Search over strain along [1-100] under uniaxial stress for a target volume per atom in WN (P6_3/mmc)

This search looks for the strain along [1-100] under uniaxial stress that brings the volume per atom of WN (P6_3/mmc) to 10.332 Å³ within 0.006 Å³. All runs use PBE in VASP 6.6.1. Only the settings 0, +0.75, +1.5 and +2.25 % were available for the runs.

A first run is made at +1.5 % and gives 10.372 Å³.

With the value too high, the choice of the next setting follows from the fact that stretching a crystal usually gives it more volume. It is +0.75 %, with a result of 10.332 Å³.

That result lies close enough to 10.332 Å³, so no further run is needed.